A volume per atom of 12.55 Å³, within 0.02 Å³, is targeted for ZrO2 (P4_2/mnm) by varying the biaxial strain in the (001) plane. All runs were made in LAMMPS with rigid-ion Morse. Only a fixed set of settings can be used for the runs, namely -2.25, -1.5, -0.75 and 0 %.

The initial run was done at −0.75 % and yields 12.68 Å³.

The value so far is too high. Since stretching a crystal usually gives it more volume, the next run uses −1.5 %, which gives 12.56 Å³.

This falls within the tolerance, so the search is complete after two runs.